## Finding the share of V replaced by Hf that gives VSiGe (F222) the wanted lattice parameter b

The goal is to find the share of V replaced by Hf at which the lattice parameter b for VSiGe (F222) comes to 8.3077 Å, within 0.0300 Å. I ran PBEsol calculations in GPAW at several settings. Keep in mind that runs are only possible at 0, 25, 50, 75 and 100 %, so the answer has to be one of those settings.

The first setting tried is 0 %, which gives 8.1653 Å. Since the first run used an extreme setting and its value was too low, the search can only move one way from there. The next run, with 50 %, gave 8.4536 Å. A straight-line fit to the last two runs points to about 25 %. The nearest setting is 25 %, with a result of 8.3222 Å. That's within the tolerance, so the search is done.

All of the runs mentioned so far are collected here, oldest first:

```json
[
  {"share replaced (%)": 0, "b (Å)": 8.1653},
  {"share replaced (%)": 50, "b (Å)": 8.4536},
  {"share replaced (%)": 25, "b (Å)": 8.3222}
]
```